For VRu (CsCl type), I look for the biaxial strain in the (001) plane that brings the volume per atom to 12.90 Å³, with a tolerance of 0.01 Å³. Each run is an LDA calculation in GPAW. I can only run the calculation at the following settings: -2, -1, 0, +1 and +2 %.

The first run, at -2 %, gives 12.71 Å³.

My result is too low at this point. Since stretching a crystal usually gives it more volume, the next setting should be 0 %. It gives 12.81 Å³.

If I draw a straight line through the last two results, it meets the target near +1.8 %. I run the closest available setting, +2 %, and obtain 12.98 Å³.

A linear estimate based on the last two runs gives about +1.1 %. Since +1 % is the nearest setting available, I run it and find 12.90 Å³.

This result lies within the tolerance of the target value, so no further run is needed.